The pressure at which the density of Al2B4PN5 (Cm) reaches 2.246 g/cm³, within 0.004 g/cm³, is determined from calculations with rVV10 in the unnamed code. Runs are possible at 0, 0.5, 1 and 1.5 GPa only, and no other settings were considered.

At 0 GPa, a value of 2.215 g/cm³ is obtained.

Because pressure raises the density, and the current value is too low, the search was moved to 0.5 GPa. There, 2.247 g/cm³ was obtained. The target value, 2.246 g/cm³, is thus reached within the tolerance, and the search was stopped.